Target: a lattice parameter c of 45.3248 Å ± 0.0300 Å for Zr4WSi5 (R-3m). The setting varied is pressure, and each run is an r2SCAN calculation in the unnamed code. The available settings are limited to 0, 2, 4 and 6 GPa.

A first calculation at 0 GPa returns 45.7836 Å. The value so far is too high. Since pressure usually shortens the lattice parameters, the next run used 4 GPa, which gave 45.3196 Å. This meets the target within the tolerance, and the search finished after two runs. Between the runs, an interpolated estimate for exactly 45.3248 Å is 3.96 GPa.